### Identifying a crystal of specified Debye temperature among crystals that contain zinc

Among 11 crystals that contain zinc, one with a Debye temperature within 10 K of 281 K is sought. Calculations are performed with HSE06 in the unnamed code for a single candidate at a time. The candidates are listed below together with their mean atomic mass, which is known beforehand.

| candidate | mean atomic mass (u) |
|---|---|
| ZnWN2 (P6_3/mmc) | 69.31 |
| SrZnCuGe2 (I-4m2) | 72.36 |
| ZnSe (R3m) | 72.18 |
| ZnGaCuS3 (Cm) | 49.14 |
| HfZn3Al3 (R-3m) | 65.08 |
| ZnCdSn2O6 (R3) | 51.12 |
| ZnSnO3 (R3c) | 46.42 |
| Y3ZnN (Pm-3m) | 69.22 |
| Y3Zn2Ag (P4/mmm) | 84.22 |
| MnZnF6 (Fm-3m) | 29.29 |
| ZnAl2Te4 (P-42m) | 89.96 |

Among crystals that contain zinc, a higher mean atomic mass has in earlier results mostly gone with a lower Debye temperature, and the selection is guided accordingly.

For ZnSnO3, the first candidate, the Debye temperature comes out as 527 K. This is too high, so a crystal with a higher mean atomic mass is taken next. The choice is ZnAl2Te4, with a mean atomic mass of 89.96 u, and it gives 226 K. The last two results, joined by a straight line, point to a mean atomic mass of about 82.00 u. Calculation for the nearest remaining candidate, Y3Zn2Ag with 84.22 u, returns 280 K. The search among the crystals is therefore complete, with this crystal meeting the target of 281 K.